# Number of layers as a control parameter for the ionisation energy of WSe2 (P6_3/mmc)

For WSe2 (P6_3/mmc), the number of layers required to bring the ionisation energy to 5.066 eV, within 0.010 eV, was established by a series of LDA calculations with GPAW. Only the settings 1, 2, 3 and 4 layers could be sampled in the calculations.

A value of 5.206 eV resulted from the initial run at 2 layers. A second run at 1 layer was made to determine the direction, since the first value was too high. It yielded 5.361 eV.

As the last step had been taken in the wrong direction, the setting was changed to 3 layers on the opposite side, where 5.104 eV was obtained. Since the previous change was insufficient though correct in direction, the next run was made further on, at 4 layers, yielding 5.067 eV. With this value, the target is reproduced within the tolerance, and the search was terminated.